Which of these 12 crystals that contain lead has a formation energy of -2.43 eV/atom, within 0.09 eV/atom? I answered this with PBE calculations in CP2K 2026.2, one candidate after another.

For reference, here is the volume per atom of every candidate from earlier calculations.

| candidate | structure | volume per atom (Å³) |
|---|---|---|
| SrPbP | P-6m2 | 30.39 |
| Sr2Pb2As3Cl3 | Cm | 29.42 |
| Pb4SeS3 | Pm-3m | 27.90 |
| CdPb3Se4 | R-3m | 28.56 |
| Pb2Bi | P6/mmm | 32.24 |
| TaPb2BiO6 | P4/mmm | 15.83 |
| BaSrTiPbO6 | Cm | 14.26 |
| Pb4Te2SeS | P2/m | 32.19 |
| Ni3PtSi2Pb2 | Pm | 16.84 |
| Y6SnPb | P4/mmm | 28.99 |
| BaV2PbSe6 | P-6m2 | 25.25 |
| ScTaPb2O6 | Pmm2 | 14.09 |

Among crystals that contain lead, a larger volume per atom has mostly gone with a higher formation energy in earlier results, so I let that guide which candidate to try.

I start with TaPb2BiO6, which gives -1.52 eV/atom.

The result is too high. Next is ScTaPb2O6, whose volume per atom is smaller at 14.09 Å³, and it gives -2.40 eV/atom.

I stopped here, since this crystal fits the target of -2.43 eV/atom.